# Share of Ir replaced by W and the density of IrO2 (rutile)

This section records a search for the share of Ir replaced by W at which the density of IrO2 (rutile) equals 10.96 g/cm³ to within 0.01 g/cm³. All runs used PBEsol in the unnamed code. Calculations are possible at 0, 25, 50, 75 and 100 % only, and at no other setting.

A first calculation at 0 % gives 11.81 g/cm³. My first run used a setting at one end of the range, and its value came out too high. That leaves only the settings on one side, so I ran 25 % next. It gives 11.44 g/cm³. A straight line through the last two runs reaches the target at about 57 %. The nearest setting available is 50 %, which gives 11.10 g/cm³. Since the step went the right way but stopped short, I continued to 100 %, which gives 10.94 g/cm³. The target lies between the results at 50 % and 100 %, so I ran 75 %, which lies between them. It gives 10.96 g/cm³. The result meets the target of 10.96 g/cm³ within the tolerance, so the search ends after five runs.